**Matching a wanted Fermi velocity within crystals with the Heusler structure**

The target is a Fermi velocity of 7.42 ×10⁵ m/s, within 0.20 ×10⁵ m/s, and the candidates are 14 crystals with the Heusler structure. Calculations with TPSS in VASP are run for one candidate after another.

The table below lists the volume per atom of each candidate, taken from earlier calculations.

| candidate | volume per atom (Å³) |
|---|---|
| MnGaNi2 | 11.811 |
| MnGaCo2 | 11.312 |
| MnAlCo2 | 11.248 |
| NiAu2Sn | 16.849 |
| MnGaPt2 | 14.722 |
| HfVFe2 | 13.380 |
| MnAlCu2 | 12.653 |
| ZrInCu2 | 16.223 |
| MnGaPd2 | 14.474 |
| AlGaNi2 | 11.875 |
| VBeFe2 | 10.144 |
| MnRh2Sn | 15.206 |
| MnAg2Sn | 18.065 |
| AlGaRu2 | 13.473 |

Among crystals with the Heusler structure, a larger volume per atom has mostly gone with a higher Fermi velocity in earlier results. This trend guides the choice of candidates.

1. The search begins with HfVFe2, which gives 2.81 ×10⁵ m/s.
2. Because the value is too low, the search turns to MnAg2Sn, which has a larger volume per atom (18.065 Å³). The calculation gives 7.35 ×10⁵ m/s.

The search is complete after two runs, because this crystal matches the target within the tolerance.